**Strain along [0001] under uniaxial stress needed to reach a target maximum zone-centre phonon frequency without LO shift in LaRu3Si2 (P6/mmm)**

We look for the strain along [0001] under uniaxial stress at which the maximum zone-centre phonon frequency without LO shift of LaRu3Si2 (P6/mmm) equals 383.2 cm⁻¹, allowing a tolerance of 1.0 cm⁻¹. The answer comes from calculations with MACE-MPA-0 in MACE. Keep in mind that runs exist only for -3, -1.5, 0, +1.5 and +3 %, so the answer must be one of these settings.

The search starts at +1.5 %, and the value there is 369.3 cm⁻¹.

This is too low, and with only one run it is not yet clear which way to go. A second run is therefore made at -1.5 %, giving 383.8 cm⁻¹.

This meets the target within the tolerance, and the search stops after two runs.